**Dependence of the density of AlPO4 (P3_121) on strain along [11-20] under uniaxial stress**

This search addresses the strain along [11-20] under uniaxial stress at which AlPO4 (P3_121) attains a density of 2.35 g/cm³ (tolerance 0.01 g/cm³), using the chgnet package at the CHGNet 0.3.0 level. No settings other than -1.5, 0, +1.5 and +3 % were available for the calculations.

An initial run at 0 % yields 2.42 g/cm³.

The value obtained so far was too high. Since stretching a crystal usually lowers its density, the search was moved to +1.5 %, where 2.38 g/cm³ was obtained.

A linear estimate from the last two runs places the target near +2.6 %, so the closest available setting, +3 %, is used next and yields 2.35 g/cm³.

The target of 2.35 g/cm³ is thus met within the tolerance, and no further runs were required.

The calculations described above are collected below, ordered as they were performed.

```
strain (%)  density (g/cm³)
0                      2.42
1.5                    2.38
3                      2.35
```